Target: an ionisation energy of 6.678 eV ± 0.050 eV for ZrS2 (single layer). Runs with PBE in CP2K vary the share of S replaced by Se until the target is met. Runs are possible only at 0, 25, 50, 75 and 100 %.

We start at 75 % and get 5.888 eV. The result falls short of the target. With one run the direction is unknown, so the next run uses 100 %, which gives 5.738 eV. The last step went the wrong way, so the next run lies on the other side, at 25 %. It gives 6.347 eV. The last step helped but did not go far enough. We push on to 0 %, which gives 6.684 eV. The result is close enough to the target of 6.678 eV. The search stops here.